The pressure is sought at which ZrTiN2O (Cm) has an effective electron mass of 1.131 mₑ within 0.004 mₑ. Each run is a PBEsol calculation in Quantum ESPRESSO. The choice of setting is restricted to 0, 5, 10 and 20 GPa.

Starting at 0 GPa gives 1.174 mₑ. The first run used an extreme setting and gave a value that is too high, which leaves settings on one side only. The next is 10 GPa, giving 1.129 mₑ.

This meets the target within the tolerance, and no further runs are needed. Exactly 1.131 mₑ lies at about 9.56 GPa, by interpolation between runs.